## Setting the mean nearest-neighbour distance of ZnO (P4_2/mnm) through the pressure

Goal: the pressure at which ZnO (P4_2/mnm) has a mean nearest-neighbour distance of 1.897 Å, within 0.001 Å. Calculations with LDA in SIESTA. Settings other than 0, 1.5, 3, 4.5 and 6 GPa cannot be run.

Start at 6 GPa, giving 1.892 Å. The result so far is too low, and pressure usually brings the atoms closer together. 3 GPa is therefore next and gives 1.903 Å. The last two points, joined by a straight line, give about 4.6 GPa. Closest available is 4.5 GPa, giving 1.897 Å. The target of 1.897 Å is met within tolerance, so the search stops here.